# Search among crystals that contain niobium for a crystal with a given Debye temperature

Calculations with SevenNet-l3i5+D3(BJ) in SevenNet 0.13.0 were run on one candidate at a time to find which of 11 crystals that contain niobium had a Debye temperature of 290 K, within 10 K. Values of volume per atom for each candidate, taken from earlier calculations, were as follows.

| candidate | volume per atom (Å³) |
|---|---|
| Na2TaNbO6 (R3) | 12.09 |
| ScTaNbAlO8 (Cm) | 12.97 |
| Rb2TaNbO6 (I4mm) | 16.67 |
| NbRhGe (half-Heusler) | 17.45 |
| Li4Ta3NbO12 (R3) | 10.66 |
| TaNbN2 (Imm2) | 10.72 |
| KLiNbSbO6 (R3) | 12.09 |
| Sr2NbAlO6 (P4/mmm) | 12.26 |
| NbRhSi (half-Heusler) | 16.61 |
| TaNbP2O10 (P4mm) | 12.21 |
| NbRhPb (half-Heusler) | 20.22 |

Earlier results for crystals that contain niobium showed that those with a larger volume per atom mostly had a lower Debye temperature. This guided the choice of candidates.

The first calculation, for TaNbP2O10, gave 514 K. The result was above the target, so the next candidate had a larger volume per atom. This was Rb2TaNbO6 (16.67 Å³), which gave 308 K. A straight line through the last two results gave about 17.06 Å³ for the volume per atom at the target. The candidate left closest to this was NbRhGe, at 17.45 Å³, and it gave 257 K. Outcome of the search: no match. Following the results and the rule used to choose candidates, the volume per atom of the wanted crystal was expected to lie between 16.67 Å³ and 17.45 Å³. No untried candidate was in that window. The closest value, 308 K, came from Rb2TaNbO6.